## Finding a target volume per atom among crystals of three elements

Sought here is a crystal among 11 crystals of three elements with a volume per atom of 11.288 Å³, within 0.400 Å³. Values come from r2SCAN in the unnamed code, one candidate at a time. Listed below: the known mean atomic mass of all candidates.

| candidate | mean atomic mass (u) |
|---|---|
| TiMo3N4 (Pm-3m) | 48.97 |
| LiAg2Sn (Heusler) | 85.35 |
| Ru3WO8 (Immm) | 51.25 |
| LiNi2Sn (Heusler) | 60.76 |
| ZrWC (P3m1) | 95.69 |
| Zn4SeS3 (P-43m) | 54.58 |
| Fe3CoNi8 (Pmmm) | 58.00 |
| TaNb2P3 (Cm) | 76.61 |
| YGa2N3 (Cmcm) | 45.06 |
| ScInSe2 (R3m) | 79.43 |
| Hf3VN4 (Pmmm) | 80.31 |

For crystals of three elements, a higher mean atomic mass has mostly gone with a larger volume per atom in earlier results. The choice is guided by that.

First up: Zn4SeS3, with a volume per atom of 20.324 Å³.

Since the result exceeds the target, YGa2N3 follows, with a lower mean atomic mass of 45.06 u, and yields 11.521 Å³.

That matches the target of 11.288 Å³, so this is the crystal the search was looking for. Total: two runs.